Among 12 crystals that contain lithium, we look for one with a static permittivity within 0.7 of 23.1. Calculations with r2SCAN in the unnamed code are run for one candidate at a time.

We begin from earlier calculations, which give the following band gap for the candidates.

| candidate | structure | band gap (eV) |
|---|---|---|
| Li2GeF6 | P321 | 7.547 |
| LiGaO2 | R3m | 1.438 |
| Li2SiF6 | P321 | 9.581 |
| Li3Al2GaO6 | Cm | 2.168 |
| Li9SbAs2 | Immm | 1.366 |
| LiNbO3 | R3c | 4.002 |
| Li2HfF6 | P-31m | 8.302 |
| Li2SnF6 | P321 | 6.444 |
| Li2PbF6 | P321 | 4.138 |
| Li3As | Fm-3m | 1.629 |
| Li3AlGa2O6 | Cm | 1.768 |
| LiAlO2 | R3m | 2.796 |

In crystals that contain lithium, as earlier results show, the static permittivity is mostly lower where the band gap is larger. This points to which candidate to take. The search starts with Li2GeF6, which gives 6.3. The value falls short of the target, which points to a crystal with a smaller band gap. Li3Al2GaO6 has 2.168 eV, and its calculation gives 8.2. Since the value is too low, we choose Li9SbAs2, whose band gap is smaller, at 1.366 eV. Its result is 23.2. Its value matches the target of 23.1 within the tolerance, and the search stops after three runs.